Which of 13 crystals that contain iron has a bulk modulus of 164 GPa, within 4 GPa? To find out, I calculated the bulk modulus for one candidate at a time. I used PBEsol in VASP 6.6.1.

For each candidate, the volume per atom is already known from earlier work. The table shows these values.

```
candidate          volume per atom (Å³)
FeNi5 (Pmmm)                       10.5
FeNi (P4/mmm)                      10.8
TiAlFeCo (F-43m)                   11.8
FeTeSe (Pmn2_1)                    18.1
CdFeO2 (P4/mmm)                    11.5
Ba2FeWO6 (Fm-3m)                   13.0
GaFe (CsCl type)                   11.6
FeSiGe (I4/mmm)                    13.1
Ga2FePt (P4/mmm)                   13.0
TiFeCo2 (Heusler)                  11.7
VAlFe2 (Heusler)                   11.2
FeN (zinc blende)                   9.2
TaFe3 (Fm-3m)                      12.3
```

Earlier results for crystals that contain iron show a trend. Those with a larger volume per atom mostly have a lower bulk modulus. We use this to guide the choice.

1. The first candidate is FeN. Its bulk modulus comes out as 302 GPa.
2. The value lies above the target. A crystal with a larger volume per atom is therefore next. This is FeSiGe, at 13.1 Å³. The result is 164 GPa.

The result lies within the tolerance. This crystal is the answer, found after two runs.